## Matching a prescribed minimum direct gap within crystals that contain boron

Among 9 crystals that contain boron, one with a minimum direct gap of 9.5 eV within 0.2 eV is sought. Candidates are calculated one after another using PBE0@PBE in GPAW 26.7.0. A relaxation with r2SCAN preceded these calculations and supplied the crystal structures. The table below lists the candidates together with their known mean atomic mass.

```
candidate  structure  mean atomic mass (u)
BaAl2B2O7        R32                 27.08
Al2BAsP2        Imm2                 33.61
BPS4             I-4                 28.34
SrAl2B2O7        R32                 22.93
Ga2BP3          Imm2                 40.53
In2BAsP2        Imm2                 62.89
AlIn2BN4          Pm                 40.43
In3BN4            Pm                 51.41
B2O3          P3_121                 13.92
```

For crystals that contain boron, previous results show a smaller minimum direct gap in most cases where the mean atomic mass is higher. This relation directs the search.

The first candidate is BPS4, with a minimum direct gap of 4.2 eV.

This is too low, so a crystal with a lower mean atomic mass is taken next: B2O3, whose mean atomic mass is 13.92 u. It gives 9.5 eV.

The result matches the target of 9.5 eV within the tolerance, so this is the crystal that was looked for.